Search among films with (11-20) faces for a given ionisation energy

Goal: among 13 films with (11-20) faces, find one with an ionisation energy of 6.547 eV within 0.080 eV. The ionisation energy is computed with PBE0@PBE in GPAW for one candidate after another. Structural relaxation was done separately, with PBE, before the calculations reported here. From earlier calculations I already have the band gap of every candidate. They are listed here.

| candidate | crystal structure | film | band gap (eV) |
|---|---|---|---|
| MgZn3Se2S2(11-20) | P3m1 | 10.0 Å | 3.878 |
| LiBC(11-20) | P6_3/mmc | 4.1 Å | 1.590 |
| InAlSb2(11-20) | R3m | 9.1 Å | 1.984 |
| CdHgS2(11-20) | R3m | 10.5 Å | 2.425 |
| SnPbTeS(11-20) | R3m | 4.4 Å | 2.417 |
| MgZnO2(11-20) | R3m | 9.8 Å | 4.297 |
| Tl3ICl2(11-20) | P-6m2 | 9.2 Å | 4.053 |
| Al2CS(11-20) | R3m | 3.5 Å | 3.365 |
| LaLuO3(11-20) | P3m1 | 3.8 Å | 5.181 |
| AlP(11-20) | wurtzite | 11.7 Å | 3.250 |
| SiC(11-20) | wurtzite | 9.3 Å, H-capped | 4.496 |
| SnPbTeSe(11-20) | R3m | 8.9 Å | 1.901 |
| BiSb(11-20) | R3m | 6.7 Å | 1.066 |

I picked the candidate using earlier results for films with (11-20) faces, where the ionisation energy is mostly higher when the band gap is larger. First run: MgZn3Se2S2(11-20), giving 6.959 eV. Since the result is above the target, I picked a crystal with a smaller band gap: AlP(11-20), at 3.250 eV. It gives 6.585 eV. That is within tolerance of the target, so this is the crystal the search was for.